### Tuning the band gap of ZrHfSi2O8 (I-4m2) by varying the biaxial strain in the (001) plane

The task is to find the biaxial strain in the (001) plane that gives ZrHfSi2O8 (I-4m2) a band gap of 4.529 eV within 0.010 eV. Each run is a PBE calculation in SIESTA. We can run the calculations at -0.8, 0, +0.8 and +1.6 % and at no other setting.

The first run is at 0 % and gives 4.505 eV. This falls short of the target. A second run at +1.6 % is needed to see which way to move, and it gives 4.378 eV. The direction was wrong. A run on the other side, at −0.8 %, gives 4.562 eV. Settings −0.8 % and 0 % are neighbours, and their results enclose 4.529 eV. Neither is close enough. The nearest result is 4.505 eV, from 0 %. Drawing a straight line between the two, the target would be reached near −0.34 %.

Here are all the runs described above, in the order they were made:

| strain (%) | band gap (eV) |
|---|---|
| 0 | 4.505 |
| 1.6 | 4.378 |
| −0.8 | 4.562 |